Which of the 11 crystals that contain magnesium has a band gap of 13.0 eV, within 0.3 eV? To answer this, candidates were calculated one after another with GLLB-SC in GPAW. The crystal structures used in these calculations had previously been relaxed with PBEsol. For each candidate the mean atomic mass is already available, and the values are listed below.

```
candidate,mean atomic mass (u)
Mg3CdF8 (Pmmm),28.11
MgZnO2 (Pmm2),30.42
KMgF3 (cubic perovskite),24.08
MgTe (rock salt),75.95
Mg2NCl (R-3m),24.52
MgZnO2 (C2),30.42
MgZnCd2F8 (Immm),38.87
MgGeAs2 (Pna2_1),61.69
Mg3CdI2N2 (Cmm2),58.39
MgScSe2I (I-4m2),70.82
MgZn5Te2S4 (P3m1),61.22
```

Among crystals that contain magnesium, earlier results show that a higher mean atomic mass generally goes with a smaller band gap. This trend guided the choice of candidates. The initial candidate was MgZnCd2F8, whose band gap came out at 6.8 eV. Since the value was too low, KMgF3 was calculated next, its mean atomic mass of 24.08 u being lower. The result was 13.0 eV. The target is met by KMgF3, with a value of 13.0 eV, after two runs.